### Controlling the minimum direct gap of Si3SnO8 (R3m) through the pressure

To locate the pressure giving a minimum direct gap of 3.309 eV (within 0.003 eV) for Si3SnO8 (R3m), a series of LDA calculations was run in VASP. The grid of settings comprised 0, 2.5, 5 and 7.5 GPa only.

The first run, at 0 GPa, gave 3.231 eV.

The starting run was made at the end of the available range, and its value was too low. Only settings on one side were left, and 5 GPa was tried next. It gave 3.308 eV.

This was within the tolerance, and the search ended.